This section determines, by r2SCAN calculations in VASP, the strain along [100] under uniaxial stress that brings the density of VWSi4 (Cmmm) to 7.334 g/cm³ with a tolerance of 0.006 g/cm³. Only the settings -1, -0.5, 0, +0.5 and +1 % are available for these runs.

At +1 %, the starting point, the result is 7.307 g/cm³. The value so far is too low. Since stretching a crystal usually lowers its density, the next setting lies on the side this indicates, and +0.5 % gives 7.335 g/cm³. With this the target of 7.334 g/cm³ is met to within tolerance, and no further runs are needed.